Among 12 point defects in crystals that contain germanium, one is sought whose substitution energy equals 3.4 eV, to within 0.1 eV. Candidates are calculated one after another with PBEsol, using VASP 6.6.1. Earlier calculations provide the change in volume per atom of each candidate, as listed in the following table.

```
candidate  crystal structure                      defect  change in volume (%)
LaRhGe3                 I4mm  Ga-doped, cell of 25 atoms                   0.0
Si3GeO8                 Cmmm   F-doped, cell of 24 atoms                   3.7
PtGe2                   Pnnm  As-doped, cell of 24 atoms                   0.2
WMoSi3Ge                P4mm  Ga-doped, cell of 24 atoms                   0.7
Co8Si7Ge                  R3  Pt-doped, cell of 32 atoms                   2.0
Zr3Ge3N8                  C2  Al-doped, cell of 28 atoms                   0.3
Si5GeN8                  I-4   C-doped, cell of 28 atoms                   1.2
Si3Ge3N8                  C2  Sb-doped, cell of 28 atoms                   3.6
Si13Ge3                   Cm  Ga-doped, cell of 32 atoms                   0.4
Zn2GeSnO6                 R3  Ga-doped, cell of 40 atoms                   0.6
Si7Ge                     Pm   N-doped, cell of 32 atoms                  −4.6
Si4GeC3                P-4m2   N-doped, cell of 32 atoms                  −0.6
```

For point defects in crystals that contain germanium, the change in volume per atom and the substitution energy have been found to rise together in most cases, which informs the selection of the next candidate.

1. The initial candidate, N-doped Si7Ge, gives a value of 0.6 eV.
2. The value lies below the target. The next candidate is therefore N-doped Si4GeC3, with a larger change in volume per atom of −0.6 %, and its calculation yields −0.4 eV.
3. The calculation for N-doped Si4GeC3 departs from the target rather than approaching it. This indicates that other factors besides the change in volume per atom play a part. The search goes on. As the result is too low, Sb-doped Si3Ge3N8 is chosen next, its change in volume per atom of 3.6 % being larger. It produces 3.4 eV.

The result matches the target of 3.4 eV, so this crystal is the one sought, found after three runs.